Goal: an elastic constant C44 of 93.14 GPa for ScAl3O6 (R3), within 3.00 GPa, by tuning the share of Al replaced by In. Calculations: PBEsol in GPAW 26.7.0. I can only run the calculations at 0, 33.3, 66.7 and 100 %.

I started at 100 % and got 66.37 GPa. My starting point was already at the end of the range, and the result there was too low. That leaves only one direction to go, so the next run was 66.7 %, which gave 85.21 GPa.

Closer, but not there yet. Going further in the same direction, 33.3 % gives 93.86 GPa. Close enough to 93.14 GPa. Search done.